For Ba2TiSnO6 (P4/mmm), the volume per atom should come to 13.61 Å³, within 0.02 Å³. Calculations with rigid-ion Morse in LAMMPS 22 Jul 2025 determine the biaxial strain in the (100) plane needed. Calculations are available only at the following settings: -0.8, 0, +0.8 and +1.6 %.

We start at 0 % and obtain 13.44 Å³. So far the result is too low. It is known that stretching a crystal usually gives it more volume. The search therefore continues with +0.8 % and obtains 13.56 Å³. The last step did not go far enough. At +1.6 % the result is 13.68 Å³. The search ends without a match. Settings +0.8 % and +1.6 % are neighbours, and their results enclose the target of 13.61 Å³, yet both miss the tolerance. Closest is +0.8 % at 13.56 Å³. Linear interpolation places the target near +1.13 %.